### Finding the pressure that gives Hf5MoC4 (P-3m1) a chosen change in volume per atom

The question here is which pressure sets the change in volume per atom of Hf5MoC4 (P-3m1) to −3.112 %, within 0.200 %, and we answer it with PET-OMat-S calculations in UPET. Calculations are possible at 2, 4, 6 and 8 GPa and at no intermediate or further settings.

We start at 4 GPa and obtain −2.407 %.

Since the result is too high and one run does not fix the direction, a second run follows at 6 GPa. It gives −3.498 %.

The target of −3.112 % lies between the results for 4 GPa and 6 GPa, two neighbouring settings, but neither result falls within the tolerance. The closer of the two is 6 GPa, with −3.498 %. A straight line between both results reaches the target at about 5.3 GPa.